### GaAgO2 (R-3m): density against biaxial strain in the (0001) plane

Target: a density of 7.061 g/cm³ for GaAgO2 (R-3m), within 0.010 g/cm³. The biaxial strain in the (0001) plane is varied in r2SCAN runs with VASP. Calculations can be done at 0, +0.75, +1.5 and +2.25 % and at no other settings.

At 0 %, the first run gives 7.232 g/cm³.

Because stretching a crystal usually lowers its density, a value that is too high points to +1.5 % as the next setting. It gives 7.057 g/cm³.

The run at +1.5 % gives 7.057 g/cm³, which meets the target of 7.061 g/cm³.